Goal: find the thickness of a film with (001) faces at which the mean nearest-neighbour distance of FeB4 (Pnnm) equals 1.7192 Å to within 0.0008 Å. Method: PBEsol calculations in VASP. Runs can be done at 4.5, 6, 7.5 and 9 Å, and at no other setting.

At 9 Å, the first run gives 1.7360 Å. The result of the first run, made at the edge of the range of settings, was above the target. This leaves settings on one side only. Of these, 7.5 Å is run next, with the result 1.7321 Å. The target is not yet reached, but the direction is correct. The next setting is 6 Å, which gives 1.7248 Å. The direction was right, but the step was too small. A run at 4.5 Å, further in the same direction, gives 1.7197 Å. The value is close enough to the target of 1.7192 Å, so no further run is needed.